Which of 12 films that contain titanium has a density of states near the Fermi level of 1.3 states/eV per atom, within 0.1 states/eV per atom? The density of states near the Fermi level is calculated with PBE in CP2K, one candidate at a time. Values of the mean nearest-neighbour distance, taken from earlier calculations, are listed for all candidates.

| candidate | crystal structure | film | mean nearest-neighbour distance (Å) |
|---|---|---|---|
| TiTaSiGe(100) | Pmn2_1 | 7.0 Å | 2.527 |
| TiIr2WO8(010) | Immm | 9.7 Å | 1.932 |
| TiAlCoRh(110) | P4mm | 4.2 Å | 2.448 |
| TiIrSi2(010) | Pmc2_1 | 9.3 Å | 2.404 |
| Ti3In(0001) | P6_3/mmc | 9.5 Å | 2.812 |
| TiAl4(001) | – | 10 Å, Al at the surface | 2.716 |
| TiN(001) | rock salt | 10.5 Å | 2.082 |
| TiC(001) | rock salt | 6.4 Å | 2.127 |
| Ti2Zn(001) | I4/mmm | 5.4 Å | 2.730 |
| Ti2AuPt(100) | – | 9 Å, Au at the surface | 2.738 |
| TiCu(001) | P4/nmm | 17.8 Å | 2.609 |
| TiSi(100) | Pnma | 16.3 Å | 2.473 |

For films that contain titanium, earlier results link a larger mean nearest-neighbour distance to a higher density of states near the Fermi level in most cases. The choice follows this rule.

The search starts with TiIrSi2(010), which gives 0.7 states/eV per atom. The value lies below the target, so TiCu(001) is chosen for its larger mean nearest-neighbour distance, 2.609 Å. It yields 1.0 states/eV per atom. The result lies below the target, so Ti2AuPt(100) is tried next, as its mean nearest-neighbour distance is larger (2.738 Å). It gives 1.3 states/eV per atom. That is close enough to the target, and this crystal is the one looked for.